The biaxial strain in the (100) plane at which Ca2SiO4 (Pnma) reaches a given mean nearest-neighbour distance

The runs below search for the biaxial strain in the (100) plane that gives Ca2SiO4 (Pnma) a mean nearest-neighbour distance of 1.806 Å, allowing 0.001 Å either way. They were done with rigid-ion Morse in LAMMPS. Within this data set, results can only be looked up at -2, -1, 0, +1 and +2 %.

The first run, at 0 %, gives 1.813 Å. The current value is too high, and stretching a crystal usually moves its atoms apart. The search therefore moves to −1 %, which gives 1.811 Å. The direction was right, but the step was too short. The next run, at −2 %, gives 1.806 Å. This meets the target of 1.806 Å within the tolerance. The search took three runs in total.